Among 11 crystals that contain nitrogen, a basal-plane product of resistivity and mean free path of 30.251 ×10⁻¹⁶ Ω m² (tolerance 1.000 ×10⁻¹⁶ Ω m²) is sought. Each candidate is calculated in turn with PBE using VASP. The table lists the volume per atom of every candidate, taken from earlier calculations.

```
candidate         volume per atom (Å³)
HfNb2CN2 (I4mm)                 11.338
ZrTiN2 (P4/mmm)                 11.022
NbCr2MoN2 (P4mm)                10.963
In3AsN2 (P3m1)                  19.950
Al3PN2 (P3m1)                   13.471
In2SbN (R3m)                    24.843
VMo2N3 (R32)                     9.690
WMoN (R3m)                      12.189
TiMoN (R3m)                     12.308
ZrHfCN (P4/mmm)                 12.346
TiNbCr2N2 (P4mm)                10.836
```

Trend from earlier results, limited to crystals that contain nitrogen: larger volume per atom, mostly larger basal-plane product of resistivity and mean free path. Candidates are picked accordingly.

First calculated: In3AsN2, at 42.422 ×10⁻¹⁶ Ω m². The value is above the target, so Al3PN2 comes next. Its volume per atom, 13.471 Å³, is smaller, and its result is 40.209 ×10⁻¹⁶ Ω m². Since the value is above the target, a candidate with a smaller volume per atom follows: VMo2N3, at 9.690 Å³. Result: 7.811 ×10⁻¹⁶ Ω m². A linear estimate from the last two results gives a volume per atom of about 12.309 Å³. The closest remaining candidate is TiMoN (12.308 Å³), which yields 11.606 ×10⁻¹⁶ Ω m². This is too low, so the next candidate has a larger volume per atom: ZrHfCN, with 12.346 Å³. It gives 11.913 ×10⁻¹⁶ Ω m². Outcome: none. Interval for the volume per atom, from the results and the search rule: 12.346 Å³ to 13.471 Å³. Untried candidates in that interval: none. Closest result: Al3PN2, 40.209 ×10⁻¹⁶ Ω m².